**Target in-plane stress of SnTe (rock salt): search over the biaxial strain in the (110) plane**

The aim is to find the biaxial strain in the (110) plane at which the in-plane stress of SnTe (rock salt) reaches -0.9 GPa within 0.2 GPa. Each run uses PBEsol in VASP. Only the settings -2, -1, +1 and +2 % are available for calculation.

The first run, at +2 %, gives 1.7 GPa. The last result was too high. The relevant physical fact is that more stretching needs more tensile stress. Accordingly, -1 % was chosen next. This run gave -1.0 GPa. This is within the tolerance. The search is complete.